So for Si2GeN4 (P2_1/m), we're looking for the strain along [001] under uniaxial stress where the effective hole mass comes out at 2.220 mₑ, within 0.020 mₑ. The runs are GFN1-xTB, done in tblite 0.8.0. Runs are possible at 0, +0.8, +1.6 and +2.4 %. That's the full list.

At 0 %, the result is 2.071 mₑ. That's our starting point.

Too low at the extreme setting. So we can drop that end and look only the other way. +0.8 % is next. The result is 2.126 mₑ.

Put a straight line through those two points. The target sits at roughly +2.17 %. We run +2.4 %, the nearest setting, and get 2.269 mₑ.

Draw a straight line through the last two runs. It hits the target at about +1.85 %. The nearest setting we can use is +1.6 %. There we get 2.192 mₑ.

Between +1.6 % and +2.4 % there is nothing else to try. The target 2.220 mₑ lies between them, yet both results miss the tolerance. We report +1.6 %, with 2.192 mₑ, as the closest. A straight line between the two suggests +1.89 %.

Let's put all the runs in one table, first to last.

```
strain (%)  hole mass (mₑ)
0                    2.071
0.8                  2.126
2.4                  2.269
1.6                  2.192
```